Selecting from crystals that contain magnesium by density

Which of 11 crystals that contain magnesium has a density of 2.309 g/cm³, within 0.200 g/cm³? The density is calculated with PBE in VASP, one candidate at a time. The mean atomic mass of each candidate is already known:

\begin{tabular}{lr}
\hline
candidate & mean atomic mass (u) \\
\hline
MgS (Pm-3n) & 28.2 \\
MgGe (rock salt) & 48.5 \\
MgHf2O (P4/mmm) & 99.3 \\
Mg2Be (I4\_1/amd) & 19.2 \\
YMgI2 (P4/mmm) & 91.8 \\
MgCd3Se4 (P3m1) & 84.7 \\
Mg4S (P-3m1) & 25.9 \\
Mg2C3 (Fmm2) & 16.9 \\
Mg3Te2O (P4/mmm) & 57.4 \\
Mg2V (antifluorite) & 33.2 \\
KMgPd3 (P4mm) & 76.5 \\
\hline
\end{tabular}

Guide for crystals that contain magnesium, from earlier results: a higher mean atomic mass mostly comes with a higher density. The first candidate is MgCd3Se4. Its density comes out at 4.783 g/cm³. Above the target. A lower mean atomic mass is tried with MgGe (48.5 u), which gives 3.668 g/cm³. The result exceeds the target, so the search moves to a lower mean atomic mass: MgS (28.2 u) yields 1.653 g/cm³. The last two results, on a straight line, call for a mean atomic mass near 34.8 u. Mg2V comes closest with 33.2 u and gives 2.355 g/cm³. With this result the search is complete: this crystal meets 2.309 g/cm³.